# Finding the strain along [0001] under uniaxial stress that gives CsNiCl3 (P6_3/mmc) a chosen density

We look for the strain along [0001] under uniaxial stress at which the density of CsNiCl3 (P6_3/mmc) reaches 3.73 g/cm³ within 0.01 g/cm³, and answer this with r2SCAN calculations in VASP. Only the settings -1.2, 0, +1.2 and +2.4 % are open to calculation.

A first calculation at 0 % gives 3.70 g/cm³.

The current result is too low. It is known that stretching a crystal usually lowers its density. The search accordingly steps to -1.2 %, where the value becomes 3.73 g/cm³. This is close enough to the target of 3.73 g/cm³, which ends the search after two runs.